The aim is to find, among 10 crystals of space group I-4m2, one with a density of 8.182 g/cm³ within 0.100 g/cm³. Candidates are calculated one by one using Stillinger-Weber in LAMMPS.

Each candidate's mean atomic mass has already been determined and is shown in the following table.

| candidate | mean atomic mass (u) |
|---|---|
| Hg5Te4Se | 159.23 |
| Cd4HgS5 | 81.05 |
| Hg3Te2Se | 155.99 |
| Cd5TeS4 | 81.79 |
| Zn3Te2Se | 88.39 |
| Cd5Te4Se | 115.14 |
| CdHg4S5 | 107.51 |
| Zn3TeSe2 | 80.28 |
| Zn5Te4Se | 91.63 |
| Hg5SeS4 | 121.02 |

Earlier results for crystals of space group I-4m2 show that those with a higher mean atomic mass mostly have a higher density, and this guides the choice of the next candidate.

First, Cd4HgS5 is calculated, giving 5.407 g/cm³. Too low. The next choice is Hg3Te2Se, whose mean atomic mass of 155.99 u is higher, and it yields 8.152 g/cm³. The value is close enough to 8.182 g/cm³, so this is the crystal required.